Which strain along [001] under uniaxial stress gives Al6AsP5 (Cm) a minimum direct gap of 1.593 eV? A deviation of up to 0.005 eV is accepted. The minimum direct gap is calculated with PBEsol in VASP 6.6.1. Only -2, -1, 0, +1 and +2 % are open to calculation.

At +2 %, the result is 1.633 eV.

The value from the first run is too high. That run used an extreme setting, so every remaining setting lies on one side. We try 0 % next and get 1.592 eV.

The target is 1.593 eV, and this result lies within the tolerance. We stop here.